At which biaxial strain in the (10-10) plane does the in-plane stress of ScInO3 (R3c) come to -2.87 GPa, within 0.40 GPa? Runs with PET-OMAD-S+D3(BJ) in UPET were made to find out. Runs were possible only at the following settings: -1.5, -0.75, +0.75 and +1.5 %.

The run at -0.75 % came first and gave -1.82 GPa. The result up to this point was too high, and more stretching needs more tensile stress. The search therefore went on with -1.5 %, which gave -3.63 GPa. The search stopped here with no setting inside the tolerance. The target, -2.87 GPa, lay between the results of the adjacent settings -1.5 % and -0.75 %, and neither was within the tolerance. Of the two, -1.5 % was closer, with -3.63 GPa. A straight line between the results met the target at about -1.19 %.